Goal: an effective electron mass of 0.84 mₑ, within 0.08 mₑ, among 10 crystals of two elements. One candidate per run, calculated with r2SCAN+D3(BJ) in VASP. The following minimum direct gaps come from earlier calculations on the candidates.

\begin{tabular}{lr}
\hline
candidate & minimum direct gap (eV) \\
\hline
RuO4 (C2/c) & 2.652 \\
GaTe (R3m) & 1.097 \\
SbI3 (P6\_3) & 2.139 \\
ZnS (zinc blende) & 2.792 \\
PbF4 (C2/c) & 2.103 \\
Sb2S3 (Pnma) & 1.589 \\
ZrS2 (CdI2 type) & 1.807 \\
As2S3 (Pnma) & 1.391 \\
P2O3 (Fd-3m) & 4.611 \\
H2S (P4\_2nm) & 5.154 \\
\hline
\end{tabular}

In earlier results on crystals of two elements, minimum direct gaps and effective electron masses mostly rise together, a larger minimum direct gap going with a larger effective electron mass. The search relies on this. The search starts with RuO4, whose effective electron mass comes out as 2.37 mₑ. The result lies above the target, so the search moves to a smaller minimum direct gap. GaTe, at 1.097 eV, gives 0.26 mₑ. A straight line through the last two results puts the target at a minimum direct gap of about 1.524 eV. Of the remaining candidates, Sb2S3 comes nearest (1.589 eV) and gives 0.41 mₑ. Next, with a larger minimum direct gap: SbI3 (2.139 eV), giving 0.49 mₑ. After four runs, the search stops with no crystal found. The results and the guiding rule place the required minimum direct gap between 2.139 eV and 2.652 eV. None of the remaining candidates lies there, and the nearest value obtained is 0.49 mₑ, for SbI3.